The aim is to find the pressure that brings the mean nearest-neighbour distance of Co4AsC2Cl (P-6m2) to 2.088 Å, within 0.001 Å. This is done by a sequence of calculations with r2SCAN in GPAW. The settings open to calculation are restricted to 0, 2, 4 and 8 GPa.

A first calculation is made at 4 GPa, giving 2.082 Å.

The value obtained so far is too low. Since pressure usually brings the atoms closer together, the next run is made at 2 GPa, which gives 2.088 Å.

With this result the target of 2.088 Å is reached within the tolerance, and the search is ended.